At which pressure does the linear thermal expansion coefficient at 300 K of HfCo2Si2 (I4/mmm) reach 7.20 ×10⁻⁶/K, within 0.05 ×10⁻⁶/K? To answer this, we ran PBEsol calculations in VASP. We only have calculations at 0, 2, 4 and 6 GPa, so those are the settings to choose from.

The first run, at 0 GPa, gives 7.60 ×10⁻⁶/K. An extreme setting was tried first. The value there is too high. Only one direction is left open. Setting 4 GPa is run next. It yields 6.87 ×10⁻⁶/K.

From the last two runs, a linear estimate gives roughly 2.2 GPa. The next run is at 2 GPa, the nearest available, and gives 7.22 ×10⁻⁶/K. That result is within the tolerance, which ends the search.

To keep track, the runs above are listed again in the table, in the same order in which they were made.

| pressure (GPa) | linear thermal expansion at 300 K (×10⁻⁶/K) |
|---|---|
| 0 | 7.60 |
| 4 | 6.87 |
| 2 | 7.22 |